The mean nearest-neighbour distance of crystals that contain aluminium: finding a suitable crystal

The problem is to find which of 12 crystals that contain aluminium has a mean nearest-neighbour distance of 2.8268 Å, within 0.0300 Å. The mean nearest-neighbour distance is calculated with PBEsol in the unnamed plane-wave code, for one candidate at a time.

The table below gives the mean atomic mass of every candidate, which is known beforehand.

```
candidate           mean atomic mass (u)
AlGa3Bi2As2 (Cmm2)                 100.5
Al2InSbP2 (P3m1)                    58.7
Al2Cu (P-3m1)                       39.2
Al2PtRh (C2/m)                      88.0
AlNi2Mo (Heusler)                   60.1
Al8Cu2AgAu (C222)                   54.0
AlCuMo (Imma)                       62.2
GaAlN2 (P3m1)                       31.2
ScAlO3 (Cm)                         24.0
AlSb (Immm)                         74.4
Al2GaBiAs2 (P3m1)                   80.4
AlIn3P4 (Cm)                        61.9
```

For crystals that contain aluminium, earlier results indicate that the mean nearest-neighbour distance is mostly larger where the mean atomic mass is higher. The choice of candidate is guided accordingly.

The search starts at Al8Cu2AgAu, whose calculated mean nearest-neighbour distance is 2.5713 Å.

The value lies below the target, which points to a crystal with a higher mean atomic mass. For AlSb, with 74.4 u, the result is 2.8129 Å.

The value is within the tolerance of the target, and this crystal is the one sought.